At which biaxial strain in the (001) plane does the band gap of SiS2 (I-42d) reach 4.35 eV, within 0.01 eV? Calculations with PBEsol0 in VASP 6.6.1 are used to find it. Structure relaxation was done separately, with LDA, before these calculations. No settings other than -1.5, -0.75, 0, +0.75 and +1.5 % can be run.

The search begins at +0.75 %, which gives 4.46 eV. Too high. To find the direction, a second run follows at 0 %, giving 4.40 eV. The last two results, joined by a straight line, reach the target at about −0.63 %. At −0.75 %, the nearest available setting, the result is 4.35 eV. This matches the target within tolerance. Three runs in total.